At which pressure does the bulk modulus of ZnS (wurtzite) come to 86.8 GPa, within 2.0 GPa? Calculations with PET-OMAD-S in UPET 0.3.1 answer this. Only the settings 0, 2.5, 5 and 7.5 GPa are available for this search.

The first run, at 5 GPa, gives 97.6 GPa.

This is above the target. One run does not show which way to move, so a second run follows at 2.5 GPa. It gives 87.5 GPa. This lies within the tolerance, so the search stops here.